Finding the biaxial strain in the (010) plane that gives InCuAg4Sn2 (Pm) a set density

The task: find the biaxial strain in the (010) plane that gives InCuAg4Sn2 (Pm) a density of 9.017 g/cm³, within 0.010 g/cm³. We calculate with r2SCAN in VASP 6.6.1. The runs exist for -3, -2, -1 and 0 %, and for no other settings.

Run one uses -1 % and yields 9.103 g/cm³. Physics points the way here: stretching a crystal usually lowers its density. With the value too high, we pick 0 %. The result is 9.023 g/cm³. This is close enough. We end the search here.